The aim is to find which of 11 crystals of three elements has a density of 14.0 g/cm³, to within 0.2 g/cm³. The density is calculated for one candidate at a time with r2SCAN in VASP.

The mean atomic mass is already known for every candidate and is listed below.

```
candidate,structure,mean atomic mass (u)
ZrHfN,Pm,94.57
InCuAu2,Heusler,143.08
AgAuSn8,C222,125.45
Mg5ZnO6,P4/mmm,23.57
Sr3CaPb12,Im-3m,174.33
Si4GeC3,Amm2,27.63
ScIn3N4,Pm-3m,55.68
Na4PbO3,Cc,43.39
TaAlO4,C2/m,45.32
Zr2As2S,P-3m1,72.87
AlGa2N3,Imm2,34.74
```

The choice is guided by earlier results for crystals of three elements, in which a higher mean atomic mass usually accompanies a higher density.

First to be calculated is ZrHfN, with a density of 10.0 g/cm³. With the value below the target, a candidate with a higher mean atomic mass is needed, and InCuAu2 (143.08 u) gives 13.9 g/cm³. This meets the target of 14.0 g/cm³ to within tolerance, and the search among the crystals ends.